Among 12 crystals that contain rhodium, a crystal with a volume per atom of 16.7 Å³, to within 0.3 Å³, was sought. Candidates were calculated one after another with LDA, using the unnamed code. The table below gives the known mean atomic mass of each candidate.

| candidate | structure | mean atomic mass (u) |
|---|---|---|
| BaRh2As2 | I4/mmm | 99 |
| MnRh | CsCl type | 79 |
| RhBi | NiAs type | 156 |
| TiRh | CsCl type | 75 |
| TaRh3 | Cu3Au type | 122 |
| KRh | P4/mmm | 71 |
| YRh | CsCl type | 96 |
| AlRh | CsCl type | 65 |
| LiRh | WC type | 55 |
| Zn3Rh | I4/mmm | 75 |
| YRh2Si2 | I4/mmm | 70 |
| Fe3Rh | Fm-3m | 68 |

Among crystals that contain rhodium, a higher mean atomic mass had been found mostly to go with a larger volume per atom in earlier results. The search made use of this trend.

For AlRh, the first candidate, the calculated volume per atom was 12.8 Å³. As the value fell short of the target, the next candidate was BaRh2As2, whose mean atomic mass was higher at 99 u. The result was 20.2 Å³. A straight line through the last two results put the target at a mean atomic mass of about 83 u. Of the candidates left, MnRh came nearest, at 79 u, and it gave 12.9 Å³. By a linear estimate from the two latest results, the target corresponds to a mean atomic mass of about 89 u. The closest remaining candidate, YRh at 96 u, yielded 18.8 Å³. The search ended without a match. The results so far, together with the rule that guided the search, placed the mean atomic mass of the wanted crystal between 79 u and 96 u, but none of the untried candidates had a mean atomic mass in that range. The closest result was that of YRh, at 18.8 Å³.